In this example we search 10 crystals that contain aluminium for one with a formation energy of −0.77 eV/atom, within 0.03 eV/atom. Each candidate's formation energy is calculated in turn with PBE in Quantum ESPRESSO. The table below lists the mean nearest-neighbour distance of each candidate, taken from earlier calculations.

```
candidate,structure,mean nearest-neighbour distance (Å)
Cr4AlCuS8,F-43m,2.32
Mn3Al3Rh2,P-6m2,2.52
YAl2GaN4,P3m1,1.96
Cr2Al,I4/mmm,2.46
AlCu2Ag,F-43m,2.64
Al2CoAg,R3m,2.61
AlIn2P3,I-4m2,2.49
Al2Ga3Sb5,I-4m2,2.69
Zr2Al3In3,P-4m2,3.01
AlGa6Sb7,R3m,2.69
```

Among crystals that contain aluminium, a larger mean nearest-neighbour distance has mostly gone with a higher formation energy in earlier results, and this helps us decide what to try next. The first candidate is AlIn2P3. Its formation energy comes out as −0.36 eV/atom. Since the value is too high, we look for a smaller mean nearest-neighbour distance. Cr4AlCuS8 has 2.32 Å, and its result is −0.78 eV/atom. That falls within the tolerance, so the search among the crystals is complete.